Target: a density of 5.1 g/cm³ ± 0.2 g/cm³, among 10 crystals that contain silver. Each density is calculated individually with PBEsol in VASP.

Known values of the mean atomic mass for the candidates:

```
candidate,mean atomic mass (u)
Ba3Ag2 (R-3),125.55
AlAgSiTe3Se (P1),89.24
Ag6AsP (P4/mmm),94.14
Ni6Ag2BiSb (Pmm2),89.86
K2AgAs (Cmcm),65.25
LiFeAgTe2 (C2/m),85.17
LiTa2AgO6 (R-3),57.27
ScAg2AsS4 (P2/m),57.98
In5Ag4Au3 (Cm),133.04
Ag6Au5Sn3 (P3m1),142.01
```

Previous results for crystals that contain silver show mean atomic mass and density rising together in most cases, with a higher mean atomic mass usually paired with a higher density. This guides the selection.

For Ba3Ag2, the first candidate, the calculated density is 5.4 g/cm³. Too high. The next candidate, Ag6AsP, has a lower mean atomic mass of 94.14 u and gives 9.4 g/cm³. The result for Ag6AsP moved away from the target, against the rule of thumb, so the mean atomic mass is not all that counts. Since the value is too high, we choose ScAg2AsS4, whose mean atomic mass is lower at 57.98 u. The result is 5.2 g/cm³. It is the crystal that was looked for, found after three runs.